Sb2Te3 (R-3m): setting the lattice parameter a by way of the share of Sb replaced by Bi

Using r2SCAN+D3(BJ) in the unnamed plane-wave code, we look for the share of Sb replaced by Bi that brings the lattice parameter a of Sb2Te3 (R-3m) to 7.4369 Å, within 0.0100 Å. Keep in mind, though, that runs are possible at 0, 25, 50, 75 and 100 % and nowhere in between.

The first run is at 0 %, and it comes out at 7.4162 Å.

An extreme setting was tried first, and its value is too low. The search therefore moves to the remaining side, starting with 50 %, which yields 7.5221 Å.

The results at 0 % and 50 % bracket the target. Running at 25 %, between the two, gives 7.4701 Å.

Neither neighbouring setting does the job. The result for 0 % and the one for 25 % bracket the target of 7.4369 Å, but both are outside the tolerance, so the search stops without a match. The nearer one is 0 %, at 7.4162 Å, and interpolating linearly between them puts the target at about 10 %.